# Finding a crystal with the wanted volume per atom among crystals that contain yttrium

Which of 13 crystals that contain yttrium has a volume per atom of 14.6 Å³, within 1.0 Å³? We calculate the volume per atom one candidate at a time with r2SCAN in VASP.

The table below lists the mean atomic mass of each candidate, which is already known.

| candidate | structure | mean atomic mass (u) |
|---|---|---|
| Y2CoS4 | spinel | 52.14 |
| Y3W | Cu3Au type | 112.64 |
| Y2CF2 | P-3m1 | 45.56 |
| Y2Ge | cubic Laves | 83.48 |
| Sr2Y | cubic Laves | 88.05 |
| YSe2 | Immm | 82.28 |
| YN | CsCl type | 51.46 |
| Cs2KYBr6 | Fm-3m | 87.32 |
| LaYN2 | P3m1 | 63.96 |
| YHg | CsCl type | 144.75 |
| YN | zinc blende | 51.46 |
| Y2Ge3 | P-6m2 | 79.14 |
| Y2GeH2 | P-3m1 | 50.49 |

Earlier results for crystals that contain yttrium show that those with a higher mean atomic mass mostly have a larger volume per atom, which helps choose where to look next.

1. To start, we calculate Y2GeH2 and get 17.7 Å³.
2. The result is too high, so the next mean atomic mass should be lower. Y2CF2 has 45.56 u. It gives 14.7 Å³.

That matches the target of 14.6 Å³, and the search ends after two runs.